## The share of Ge replaced by Si at which ZrCo6Ge6 (P6/mmm) attains a chosen volume per atom

For ZrCo6Ge6 (P6/mmm), we searched for the share of Ge replaced by Si that brings the volume per atom to 12.176 Å³, allowing a deviation of 0.050 Å³, using WC as implemented in GPAW 26.7.0. Runs are available at 0, 33.3, 66.7, 83.3 and 100 % and at no other settings.

The first run, at 33.3 %, gives 12.528 Å³.
The value lies above the target. With only one point we cannot tell the direction, so we tried 0 % next and obtained 12.886 Å³.
Following a straight line through the two most recent runs, we expect the target around 66 %. At 66.7 %, the nearest available setting, we obtain 12.178 Å³.
This meets the target of 12.176 Å³ within the tolerance, which concludes the search.

The table below lists all of the runs described above, in the order in which they were carried out.

```json
[
  {"share replaced (%)": 33.3, "volume per atom (Å³)": 12.528},
  {"share replaced (%)": 0, "volume per atom (Å³)": 12.886},
  {"share replaced (%)": 66.7, "volume per atom (Å³)": 12.178}
]
```